Selection of a crystal from crystals that contain gallium by its minimum direct gap

Among 12 crystals that contain gallium, one with a minimum direct gap of 0.48 eV (within 0.10 eV) is sought. Candidates are calculated one after the other with revPBE in GPAW 26.7.0. From earlier calculations, formation energy is available for every candidate and is given in the table below.

| candidate | structure | formation energy (eV/atom) |
|---|---|---|
| GaBP2 | P3m1 | -0.107 |
| Al2GaInN4 | P3m1 | -0.538 |
| ScAl2GaN4 | P3m1 | -0.991 |
| ScAlGa2O6 | R3 | -2.329 |
| Ga3As2P | P6_3mc | -0.358 |
| LuAlGa2O6 | R3 | -2.298 |
| Al2GaInO6 | R3 | -2.108 |
| AlGa2InO6 | R3 | -1.836 |
| AlGaInN3 | Imm2 | -0.025 |
| Ga3As2P | P3m1 | -0.358 |
| AlGa3Sb2P2 | Amm2 | -0.260 |
| ScAlGaN3 | Imm2 | -0.812 |

For crystals that contain gallium, earlier results show that a higher formation energy mostly goes with a smaller minimum direct gap. This was used to guide the choice.

A first calculation for Al2GaInO6 yields 3.01 eV. The value is too high. A candidate with a higher formation energy, AlGa3Sb2P2 at -0.260 eV/atom, was calculated next and yields 0.17 eV. The linear estimate based on the last two points gives a formation energy of about -0.462 eV/atom. Among the candidates not yet calculated, Al2GaInN4 is closest at -0.538 eV/atom. It gives 1.13 eV. To bring the result down, Ga3As2P (P6_3mc) was tried, having a higher formation energy of -0.358 eV/atom. It gives 0.43 eV. This is therefore the crystal that was being looked for, with the target of 0.48 eV met within tolerance.